# Which of the films with (11-20) faces has the required electron affinity?

Here we search 12 films with (11-20) faces for an electron affinity of 2.64 eV, allowing 0.07 eV either way. Every calculation is a PBEsol run in VASP, made for one candidate before moving on.

The table below gives the band gap of each candidate, taken from earlier calculations.

```
candidate,crystal structure,film,band gap (eV)
BaMgC2O6(11-20),R-3m,10.1 Å,3.78
In2PN(11-20),P3m1,9.5 Å,0.32
Al3InN4(11-20),P3m1,6.4 Å,1.50
HgZnTe2(11-20),R3m,6.7 Å,1.07
Tl3IBr2(11-20),P-6m2,6.8 Å,2.11
CaLiAlF6(11-20),P312,10.0 Å,6.31
Al2GaN3(11-20),P3m1,9.4 Å,2.22
Ge2SnSe3(11-20),P3m1,4.0 Å,0.97
Sn2Pb3Se4S(11-20),R3m,6.4 Å,0.30
NaLiCl2(11-20),R-3m,9.4 Å,4.66
KBrO3(11-20),R3m,11.9 Å,3.90
YInTeSe(11-20),R3m,8.4 Å,0.82
```

In earlier results for films with (11-20) faces, those with a larger band gap have mostly had a smaller electron affinity, so we choose candidates with this in mind.

Take HgZnTe2(11-20) first. Its calculated electron affinity is 4.00 eV. To bring the value down, we move to KBrO3(11-20), whose band gap of 3.90 eV is larger. Its result is 2.67 eV. KBrO3(11-20) meets the target with 2.67 eV, after two runs.